Which thickness of a film with (100) faces gives HfO2 (P4_2/nmc) the wanted surface energy

Here is how I found the thickness of a film with (100) faces at which HfO2 (P4_2/nmc) has a surface energy of 1.9 J/m², to within 0.1 J/m². All runs were done with PBEsol in Quantum ESPRESSO. Bear in mind that the calculations can be set up at 5.3, 8.9, 12.4 and 16 Å and at no other settings.

At 12.4 Å, the first calculation came out at 1.5 J/m². Since the result was too low and one point alone gives no direction, I added a run at 16 Å, which came out at 1.4 J/m². Moving to the other side, to 5.3 Å, was the next step, since the last one had gone the wrong way. The result there was 1.9 J/m². Since this lies within the tolerance, the search was complete after three runs.